## Crystals that contain zinc screened by band gap

The target was a band gap of 2.444 eV, within 0.100 eV, among 12 crystals that contain zinc. Each candidate was calculated separately with r2SCAN+rVV10 in the unnamed plane-wave code.

Earlier calculations had already given the formation energy of every candidate. These values were as follows.

| candidate | structure | formation energy (eV/atom) |
|---|---|---|
| ZnSnS2 | P-6m2 | -0.5770 |
| ZnMoO4 | I4_1/a | -1.9451 |
| Zn6SeS5 | C2/m | -0.7088 |
| ZnGeSe2 | P4mm | -0.0829 |
| ZnWO4 | C2/c | -2.1166 |
| Mg3ZnO4 | R-3m | -2.6650 |
| Zn2AlAgTe4 | I-42m | -0.4595 |
| ZnInAsTe | R3m | -0.4352 |
| ScZnPd | Cmcm | -0.7451 |
| Y2ZnNiO6 | R-3 | -2.6037 |
| ZnWO4 | I4_1/a | -2.0581 |
| Mg2Zn3CdO6 | R3 | -1.9907 |

In earlier results for crystals that contain zinc, those with a higher formation energy had mostly shown a smaller band gap. The candidates were selected on this basis.

The first candidate was ZnMoO4, with a band gap of 1.986 eV.

The value lay below the target. ZnWO4 (C2/c), with a lower formation energy of -2.1166 eV/atom, was calculated next and gave 3.526 eV.

Following a straight line through the two latest results, the target lay at a formation energy of about -1.9961 eV/atom. Mg2Zn3CdO6, at -1.9907 eV/atom, was the nearest of those left and gave 1.724 eV.

A result that low called for a lower formation energy. The next candidate, ZnWO4 (I4_1/a), with a formation energy of -2.0581 eV/atom, gave 2.374 eV.

The result matched the target of 2.444 eV within the tolerance, so this crystal was the one sought.